# The pressure needed for a set minimum direct gap of H4C8N (P-1)

Search over pressure for H4C8N (P-1), target minimum direct gap 1.48 eV within 0.02 eV, using TPSS in VASP 6.6.1. All structures had been relaxed with HSE06+D3 before these calculations. Only 0, 1, 2, 3 and 4 GPa are available as settings.

First run at 0 GPa: 1.67 eV.
Too high at the first run, which used the outermost setting. The next run therefore uses 2 GPa and gives 1.47 eV.
The target of 1.48 eV is met within tolerance, so the search stops here.
By interpolation between runs, 1.48 eV itself lies at about 1.90 GPa.